Which pressure gives MoC (WC type) a mean nearest-neighbour distance of 2.175 Å, within 0.002 Å, is the question here, and calculations with r2SCAN in the unnamed code settle it. Runs are available at 0, 5, 10, 15 and 20 GPa and at no other settings.

Starting at 15 GPa, we find 2.166 Å. The value so far is too low. Since pressure usually brings the atoms closer together, the search moves to 5 GPa, which gives 2.183 Å. Drawing a straight line through the two latest results puts the target near 9.7 GPa. At 10 GPa, the closest setting on offer, the result is 2.174 Å. This is within the tolerance of the target value, so the search ends.